We ask at which thickness of a film with (110) faces the ionisation energy of NaCl (rock salt) reaches 6.244 eV, within 0.008 eV, and answer this with calculations using PBEsol in VASP. Runs are available at 4, 7.9, 11.9 and 15.8 Å and at no other settings.

We begin at 11.9 Å and obtain 6.260 eV.

The value lies above the target. One run alone does not reveal the direction, so we try 15.8 Å next and obtain 6.241 eV.

With this result inside the tolerance, the search concludes.